This search goes through 14 crystals of space group R-3m that contain molybdenum, one at a time, until one shows a Fermi velocity of 7.238 ×10⁵ m/s within 0.200 ×10⁵ m/s. Method: PBE in CP2K 2026.2.

Each candidate and its mean nearest-neighbour distance, computed earlier:

```json
[
  {"candidate": "ZrMoSi2", "mean nearest-neighbour distance (Å)": 2.556},
  {"candidate": "Mo2N", "mean nearest-neighbour distance (Å)": 2.156},
  {"candidate": "TiMo3", "mean nearest-neighbour distance (Å)": 2.726},
  {"candidate": "IrMo", "mean nearest-neighbour distance (Å)": 2.759},
  {"candidate": "VMoC2", "mean nearest-neighbour distance (Å)": 2.114},
  {"candidate": "TaMo3", "mean nearest-neighbour distance (Å)": 2.766},
  {"candidate": "LiMoO2", "mean nearest-neighbour distance (Å)": 2.096},
  {"candidate": "W3Mo", "mean nearest-neighbour distance (Å)": 2.745},
  {"candidate": "TiMoSi2", "mean nearest-neighbour distance (Å)": 2.517},
  {"candidate": "ZrMoC2", "mean nearest-neighbour distance (Å)": 2.243},
  {"candidate": "NbMo", "mean nearest-neighbour distance (Å)": 2.745},
  {"candidate": "ZrMoGe2", "mean nearest-neighbour distance (Å)": 2.628},
  {"candidate": "TaMo", "mean nearest-neighbour distance (Å)": 2.758},
  {"candidate": "NbMo3", "mean nearest-neighbour distance (Å)": 2.762}
]
```

In crystals of space group R-3m that contain molybdenum, mean nearest-neighbour distance is a useful guide, since earlier results mostly pair a larger mean nearest-neighbour distance with a higher Fermi velocity. First candidate: ZrMoSi2, with a Fermi velocity of 3.291 ×10⁵ m/s. Since the value is too low, TaMo3 is tried next for its larger mean nearest-neighbour distance of 2.766 Å. It gives 7.426 ×10⁵ m/s. That matches the target of 7.238 ×10⁵ m/s within the tolerance. Search done after two runs.